### Finding the strain along [110] under uniaxial stress that gives SiGeO4 (I4_1md) a wanted uniaxial stress

We determine the strain along [110] under uniaxial stress for which the uniaxial stress of SiGeO4 (I4_1md) equals 2.221 GPa within 0.200 GPa, and we do so by running PBEsol calculations in VASP. The calculations are possible at -1, -0.5, +0.5 and +1 % and at no other setting.

We begin with a run at +0.5 %, which gives 1.129 GPa.

So far the result is too low. We know that more stretching needs more tensile stress. This points to +1 %, which yields 2.267 GPa. The result falls within the tolerance, so no further run is needed.